The search covers 11 crystals that contain gallium for a band gap of 5.37 eV, within 0.08 eV. Each candidate is run separately with PBEsol0 in the unnamed code. Before these calculations, the crystal structures had been relaxed with PBEsol. Below, the mean atomic mass of each candidate, known in advance.

| candidate | structure | mean atomic mass (u) |
|---|---|---|
| AlGa3In2N6 | P31m | 45.8 |
| Ga5InN6 | R3 | 45.6 |
| GaInN2 | Cm | 53.1 |
| NbGaO4 | I-4m2 | 37.8 |
| ScGa5N6 | R3 | 39.8 |
| GaCuS2 | I-42d | 49.3 |
| Al2Ga3InN6 | P31m | 38.5 |
| AlGa2BP4 | Pm | 37.6 |
| ScGaO3 | Cm | 32.5 |
| GaInN2 | P3m1 | 53.1 |
| Ga2AsP | P3m1 | 61.3 |

For crystals that contain gallium, earlier results suggest that the band gap is mostly smaller where the mean atomic mass is higher, so the choice follows the mean atomic mass. The search starts with GaInN2 (Cm), which gives 2.19 eV. To go up, the next choice is ScGaO3, whose mean atomic mass of 32.5 u is lower. It gives 5.36 eV. That matches the target of 5.37 eV, so this is the crystal sought, found after two runs.